It was to be found which of 17 crystals that contain scandium reaches a formation energy of −0.4877 eV/atom, within 0.0900 eV/atom. For this, the candidates were calculated one at a time with rev-vdW-DF2, using VASP.

The mean nearest-neighbour distance of each candidate is known from earlier calculations and is listed below.

```
candidate    structure  mean nearest-neighbour distance (Å)
ScGe2AsO5         P3m1                                 2.00
KScH2F2            R3m                                 2.15
ScAuH2F2           R3m                                 1.93
ScBN2             Aem2                                 1.61
ScB7N8            Cmm2                                 1.49
Sc2Ge2SeS4        P3m1                                 2.63
Sc2AlGa         P4/mmm                                 2.90
ScAlB2N4          P3m1                                 1.72
ScSiTe3          P-31m                                 2.57
Sc3BiTe4Se2        R3m                                 2.86
Sc4PbTe7         P-3m1                                 2.93
ScSbTeSe2         P2/m                                 2.76
ScHO2           Cmc2_1                                 1.54
ScSbTe2Se          R3m                                 2.88
ScB7N8            Amm2                                 1.48
ScHO2         P6_3/mmc                                 1.44
Sc2GeSb2Te7       P3m1                                 2.94
```

For crystals that contain scandium, a larger mean nearest-neighbour distance has been found in earlier results to go mostly with a higher formation energy. The choice was guided by this.

The first calculation was done for ScAlB2N4 and gave a formation energy of −0.7076 eV/atom. Too low, so the search moved to a larger mean nearest-neighbour distance, choosing ScAuH2F2 at 1.93 Å. It gave −1.5095 eV/atom. The rule of thumb did not hold for ScAuH2F2: its result lies further from the target. So more than the mean nearest-neighbour distance counts, and further candidates were calculated. To bring the result up, Sc3BiTe4Se2 was taken next, as its mean nearest-neighbour distance of 2.86 Å is larger. It gave −1.0771 eV/atom. To bring the result up, Sc2GeSb2Te7 was taken next, as its mean nearest-neighbour distance of 2.94 Å is larger. It gave −0.5738 eV/atom. With this value the target of −0.4877 eV/atom is reached within the tolerance, and this crystal was taken as the answer after four runs.